This search looks for the share of Cd replaced by Mg at which Cd6Te3Se2S (Cm) reaches a mean nearest-neighbour distance of 2.689 Å, within 0.005 Å. I ran the calculations with PBE in VASP. My runs are restricted to a fixed set of settings, namely 0, 16.7, 66.7, 83.3 and 100 %.

At 100 %, the first result was 2.615 Å. Because the first result was too low at the extreme setting, only one side of the range is left to search. I took 66.7 % next and obtained 2.637 Å.

The last step went the right way but not far enough, so I ran 0 % next. It gave 2.698 Å. A straight line through the last two runs reaches the target at about 10 %. The nearest available setting is 16.7 %, which gave 2.675 Å. This search stops without a setting that meets the tolerance. The target of 2.689 Å falls between the results of the adjacent settings 0 % and 16.7 %, and neither is close enough. The best available is 0 %, which gave 2.698 Å. A linear estimate between them places the target at about 7 %.